## How the thickness of a film with (110) faces controls the mean nearest-neighbour distance of GaSb (zinc blende)

We want to know the thickness of a film with (110) faces for which the mean nearest-neighbour distance of GaSb (zinc blende) comes to 2.6532 Å within 0.0002 Å. Calculations with PET-OMat-S+D3(BJ), carried out in UPET, will tell us. Keep in mind that runs are available only at 6.6, 8.8, 11 and 13.2 Å, so the answer has to be one of these values.

The first calculation, at 8.8 Å, yields 2.6580 Å.

Because the result is too high and a single run says nothing about the direction, we add a run at 13.2 Å. The result is 2.6528 Å.

Because the target falls between the results for 8.8 Å and 13.2 Å, we move to 11 Å, between these two settings, and get 2.6533 Å.

That is close enough to the target of 2.6532 Å, and the search stops after three runs.